Finding the biaxial strain in the (10-10) plane at which La2SeO2 (P-3m1) reaches a given density

At which biaxial strain in the (10-10) plane does the density of La2SeO2 (P-3m1) come to 6.42 g/cm³, to within 0.01 g/cm³? We answer this question with PBEsol calculations in SIESTA. Runs may be carried out at -0.5, 0, +0.5 and +1 %, and at no other settings.

Starting at +1 %, we obtain 6.31 g/cm³. We know from physics that stretching a crystal usually lowers its density. With the present value too low, the appropriate next setting is +0.5 %, and the calculation there gives 6.35 g/cm³. Drawing a straight line through the two most recent points, we expect the target at roughly -0.38 %. The closest setting we can use is -0.5 %. It gives 6.42 g/cm³. This value is close enough to 6.42 g/cm³, and the search is complete after three runs.